Biaxial strain in the (0001) plane required for a target elastic constant C13 in GaAlP2 (P3m1)

This search finds the biaxial strain in the (0001) plane for which GaAlP2 (P3m1) reaches an elastic constant C13 of 37 GPa, with a tolerance of 1 GPa. Runs use PBEsol in Quantum ESPRESSO. The available settings are limited to -2, -1, 0, +1 and +2 %. No other values can be run.

At 0 %, the result is 41 GPa.

The result exceeds the target. A second run at +1 %, to find the direction, gives 37 GPa. With this result inside the tolerance, the search ends. It took two runs.